Calculations with PBEsol in VASP 6.6.1 were used to determine the pressure at which InCuO2 (P6_3/mmc) attains a density of 6.588 g/cm³, within 0.020 g/cm³. Within this study, runs can be made at 0, 2, 4 and 8 GPa and at no other setting.

We started at 0 GPa, which gives 6.380 g/cm³. At this stage the result was too low. It is known that pressure raises the density, so 4 GPa was chosen next, giving 6.574 g/cm³. No further settings were tried, as this value falls within the tolerance. The search thus required two runs.